The aim is to find, among 11 crystals that contain strontium, a crystal whose formation energy is -2.4468 eV/atom to within 0.1000 eV/atom. The formation energy was computed with PBEsol in Quantum ESPRESSO, one candidate at a time.

From earlier calculations, the volume per atom of each candidate is known. We list these values here.

```
candidate   structure  volume per atom (Å³)
BaSrO4           I422                14.843
Sr2ScBiO6         R-3                13.723
Sr2TiO4        I4/mmm                13.387
BaSrGa4Te8         C2                32.574
SrAg4SbP          R3m                20.803
SrFeO2         P4/mmm                12.794
BaSrTiNbO6     P4/mmm                12.765
SrCuSb       P6_3/mmc                25.038
BaSr2S3         P-3m1                28.264
Sr2TaBiO6        Amm2                16.557
SrCaTi2O6      P4/mmm                11.572
```

Earlier results for crystals that contain strontium show that those with a larger volume per atom mostly have a higher formation energy. We use this to guide the choice of candidates.

A first calculation for SrAg4SbP gives -0.2904 eV/atom.

This is too high, so the next candidate should have a smaller volume per atom. We chose SrCaTi2O6, with a volume per atom of 11.572 Å³, which gives -3.2382 eV/atom.

A linear estimate from the last two results places the target near a volume per atom of 14.050 Å³. The closest remaining candidate is Sr2ScBiO6, at 13.723 Å³, which gives -2.4998 eV/atom.

With this result, the crystal is identified after three runs.